### Determination of the thickness of a film with (001) faces at which MgAl2Cu (Cmcm) attains a specified work function

The aim is a work function of 4.348 eV (tolerance 0.010 eV) for MgAl2Cu (Cmcm), to be reached by adjusting the thickness of a film with (001) faces. All runs are carried out with CP2K 2026.2 at the PBE+D3(BJ) level. Prior to these calculations, all structures were relaxed using PBE. The available settings are restricted to 3.6, 7.1, 10.7 and 14.2 Å.

The initial run is carried out at 14.2 Å and gives 4.415 eV.

The first run was made at an extreme of the available settings, and the value obtained was too high. Only the settings on one side therefore remain, and 10.7 Å is taken next. It gives 4.342 eV.

The result agrees with the target, 4.348 eV, to within the tolerance. The search is therefore stopped.